### Target density of states near the Fermi level: a search through crystals that contain vanadium

The question is which of 10 crystals that contain vanadium has a density of states near the Fermi level of 0.252 states/eV per atom, within 0.030 states/eV per atom. The density of states near the Fermi level is calculated with HISS+SOC in the unnamed plane-wave code, one candidate at a time. For each candidate, the mean atomic mass is already known. It is given below.

```
candidate       mean atomic mass (u)
VMo7 (P4/mmm)                   90.3
NbVN2 (P3m1)                    43.0
ZrV2C (Cmcm)                    51.3
V3Mo (P4/mmm)                   62.2
NbV2C (Cmcm)                    51.7
V3W (P4/mmm)                    84.2
NbV3 (P4/mmm)                   61.4
TiV2C (Cmcm)                    40.4
V3MoN4 (P-6m2)                  38.1
V6CN2 (P-31m)                   38.4
```

For crystals that contain vanadium, earlier results link the mean atomic mass to the density of states near the Fermi level. A higher mean atomic mass mostly means a higher density of states near the Fermi level. Candidates are chosen accordingly.

1. The search starts with VMo7. The calculated density of states near the Fermi level is 0.478 states/eV per atom.
2. The value lies above the target. So the next candidate should have a lower mean atomic mass. V3W is chosen, at 84.2 u. Its result is 0.845 states/eV per atom.
3. Against expectation, V3W moved the result away from the target. The mean atomic mass does not explain everything. Since the value is too high, NbV2C follows. Its mean atomic mass of 51.7 u is lower. The calculation gives 0.259 states/eV per atom.

This crystal matches the target of 0.252 states/eV per atom. The search is complete after three runs.